**Search for the biaxial strain in the (0001) plane that sets the basal-plane Drude plasma energy of MoB2 (R-3m)**

Using PBEsol in the unnamed code, runs at several settings of the biaxial strain in the (0001) plane are made until the basal-plane Drude plasma energy of MoB2 (R-3m) lies within 0.005 eV of 5.480 eV. The available settings are limited to 0, +0.5, +1 and +1.5 %.

The search begins at 0 %, with a result of 5.521 eV. Settings on only one side remain after the first run, at an extreme setting, returned a value that is too high. Running +1 % next gives 5.429 eV.

A linear estimate from the last two runs places the target near +0.45 %. The closest setting that can be run is +0.5 %, and it gives 5.480 eV. This meets the target of 5.480 eV within the tolerance, and no further runs are needed.